Searching crystals that contain aluminium for a target band gap

We ask which of 11 crystals that contain aluminium has a band gap of 4.1 eV, within 0.2 eV. We compute the band gap for one candidate at a time with AM05 in VASP. Before computing these properties, we relaxed each structure with PBE.

For guidance, the known mean atomic mass of each candidate appears below.

| candidate | structure | mean atomic mass (u) |
|---|---|---|
| Li4AlGa2InO8 | C2 | 27 |
| La2YAl3O9 | Cmmm | 39 |
| AlIn2N3 | P3m1 | 50 |
| Sc5AlN6 | P31m | 28 |
| LaYAl2O6 | Imm2 | 38 |
| AlCuS2 | Pmn2_1 | 39 |
| Mn3AlC | Pm-3m | 41 |
| LaYAl2O6 | R32 | 38 |
| AlGa2As3 | Cm | 65 |
| AlIn6BP6N2 | Imm2 | 59 |
| LuYAl2O6 | P-3m1 | 41 |

Among crystals that contain aluminium, those with a higher mean atomic mass mostly have a smaller band gap, according to earlier results. The search uses this trend. We compute LuYAl2O6 first and obtain 3.5 eV. The result undershoots. A lower mean atomic mass should help, so we take LaYAl2O6 (Imm2) (38 u). It returns 4.1 eV. LaYAl2O6 (Imm2) meets the target with 4.1 eV. The search took two runs.